What biaxial strain in the (0001) plane brings the density of SiO2 (P6_222) to 2.35 g/cm³, within 0.01 g/cm³? This was settled by calculations with PBEsol, using Quantum ESPRESSO 7.5. Runs can only be carried out at the following settings: -3, -1.5, 0, +1.5 and +3 %.

A value of 2.40 g/cm³ was obtained from the first run, at 0 %. It is known that stretching a crystal usually lowers its density. With the current value too high, the search was therefore moved to +1.5 %, where 2.38 g/cm³ was found.

By a linear estimate through the last two runs, about +3.7 % would be needed. At +3 %, the nearest setting available, 2.35 g/cm³ was obtained. The target of 2.35 g/cm³ is met within the tolerance, so no further runs were needed.

All runs described above are listed below in the order in which they were made.

| strain (%) | density (g/cm³) |
|---|---|
| 0 | 2.40 |
| 1.5 | 2.38 |
| 3 | 2.35 |